The density of In2Ag2Te3Se (C2) is to reach 5.97 g/cm³, within 0.01 g/cm³, by choice of the biaxial strain in the (001) plane. Runs use PBEsol in VASP 6.6.1. The settings open to calculation are -2.4, -1.2, 0, +1.2 and +2.4 %, and no others.

The first run, at -2.4 %, gives 6.09 g/cm³.

So far the result is too high, and because stretching a crystal usually lowers its density, the search moves to -1.2 %: 6.03 g/cm³.

The last two runs, joined by a straight line, put the target at about 0.0 %. The run at 0 %, nearest available, gives 5.98 g/cm³.

This is within the tolerance. The search is complete after three runs.

The runs, in the order in which they were carried out, are as follows.

```
strain (%)  density (g/cm³)
-2.4                   6.09
-1.2                   6.03
0                      5.98
```